The question is which thickness of a hydrogen-capped film with (10-10) faces brings the ionisation energy of SiC (wurtzite) to 5.54 eV, within 0.01 eV. Calculations with HSE06@PBE in GPAW answer it. The structures were relaxed beforehand with PBE. The available settings are 5.4, 8, 10.7 and 13.4 Å. No others can be run.

The first run, at 13.4 Å, gives 5.51 eV. The first setting lay at the edge of the range. The resulting value was too low. The search could only continue in one direction. It continued with 10.7 Å. The value there is 5.53 eV. The value falls inside the tolerance. The search took two runs in all.